This section determines the biaxial strain in the (0001) plane at which the minimum direct gap of Ag3AsS3 (R3c) reaches 1.497 eV, within 0.020 eV. The question is answered by calculations with PBE in SIESTA 5.4.2. Structural relaxation preceded these calculations and was performed with r2SCAN. Calculations can be performed only at the following settings: -3.6, -2.4, -1.2 and 0 %.

A first calculation is carried out at -2.4 % and returns 1.371 eV. The result lies below the target. Since one run alone does not show which way to go, a further calculation follows at -3.6 %. It yields 1.259 eV. According to a linear estimate from the last two runs, the target lies at about -1.0 %. The calculation is carried out at -1.2 %, the nearest available setting, and produces 1.497 eV. The result is therefore close enough to the target of 1.497 eV, and the search ends after three runs.